I looked among 12 crystals that contain tellurium for a band gap of 1.9 eV, within 0.1 eV. The band gap was calculated for one candidate after another, with revPBE in FLEUR. All calculations start from structures that I relaxed earlier with PBEsol.

I already had the mean atomic mass for each candidate, as given below.

| candidate | mean atomic mass (u) |
|---|---|
| ZnCdTe2 (R3m) | 108.25 |
| GeTe (R3m) | 100.11 |
| MgTe2 (Pa-3) | 93.17 |
| TaTe2 (C2/m) | 145.38 |
| SnPbTe2 (P4/mmm) | 145.28 |
| LaTeF (P4/nmm) | 95.17 |
| Zn2HgTe2S (P3m1) | 103.10 |
| Mg4TeSe3 (P3m1) | 57.72 |
| SnPb3Te4 (P4/mmm) | 156.34 |
| ZnTe (zinc blende) | 96.49 |
| HgZnTe2 (P-4m2) | 130.29 |
| CdTe (zinc blende) | 120.00 |

I relied on a trend seen in earlier results for crystals that contain tellurium: where the mean atomic mass is higher, the band gap mostly falls. For the first candidate, Zn2HgTe2S, the band gap is 0.0 eV. Too low, so I looked for a lower mean atomic mass and took Mg4TeSe3 (57.72 u). The result is 1.9 eV. So this is the crystal that the search was meant to find, reached after two runs.